Among 15 crystals of space group P4/mmm, which one reaches an elastic constant C44 of 52.56 GPa within 3.00 GPa? The elastic constant C44 is calculated for a single candidate at a time, using EAM in LAMMPS.

For each candidate, the mean nearest-neighbour distance is available from previous calculations and is listed below.

| candidate | mean nearest-neighbour distance (Å) |
|---|---|
| Fe2Ni9Pt | 2.489 |
| CoNi2Pt3 | 2.595 |
| NiAg2Au4Pt | 2.758 |
| Fe4Co3Ni | 2.456 |
| Ta4WMo5 | 2.775 |
| Fe6CoNi | 2.469 |
| Fe2Pd9Pt | 2.704 |
| NiCu2Ag | 2.649 |
| Fe6CoPt5 | 2.569 |
| CoNi6Pt | 2.489 |
| Fe2NiPt | 2.534 |
| CoCu9Pt2 | 2.535 |
| Co2NiCu | 2.513 |
| FeAuPt2 | 2.723 |
| Fe2CoNi4Pd | 2.516 |

Within crystals of space group P4/mmm, earlier results show the mean nearest-neighbour distances and elastic constants C44 mostly moving in opposite directions, with a larger mean nearest-neighbour distance usually meaning a lower elastic constant C44. This is what guides our choice.

We start with CoCu9Pt2, which gives 86.40 GPa.

The value is too high. Fe2Pd9Pt has a larger mean nearest-neighbour distance, namely 2.704 Å, so it comes next, giving 85.67 GPa.

That is too high, so next comes a crystal with a larger mean nearest-neighbour distance: NiAg2Au4Pt, whose mean nearest-neighbour distance is 2.758 Å. It gives 51.58 GPa.

The value agrees with the target within the tolerance, and the search is complete after three runs.